Shear strain between [110] and [001] required for a target mean nearest-neighbour distance in Mg7CdSi4 (P-43m)

This entry documents a search for the shear strain between [110] and [001] at which Mg7CdSi4 (P-43m) attains a mean nearest-neighbour distance of 2.728 Å (tolerance 0.001 Å), using r2SCAN in VASP 6.6.1. Calculations are available only at the following settings: 0, +0.75, +1.5 and +2.25 %.

The search begins at 0 %, where the result is 2.733 Å.
A value that is too high at the outermost setting leaves only one direction open. This was the outcome of the first run, and the search continued with +0.75 %, which gave 2.728 Å.
With this result the target of 2.728 Å is met within the tolerance, and the search ends.